For LiCdPO4 (I-4), we seek the biaxial strain in the (110) plane at which the strain normal to the plane comes to -0.88 % within 0.20 %, using MACE-MPA-0 calculations in MACE. Calculations are available only at -1.6, -0.8, +0.8 and +1.6 %, so the answer must be chosen from these settings.

The search begins at -1.6 % with a value of 1.63 %. The value so far is too high. Since a crystal that is stretched in a plane usually gets thinner across it, the next run uses -0.8 %, which gives 0.80 %.

A linear estimate places the target at about +0.82 %. At +0.8 %, the nearest available setting, the result is -0.79 %. With this result inside the tolerance, the search stops.

The following table summarizes every run in the sequence in which it was carried out.

| strain (%) | normal strain (%) |
|---|---|
| -1.6 | 1.63 |
| -0.8 | 0.80 |
| 0.8 | -0.79 |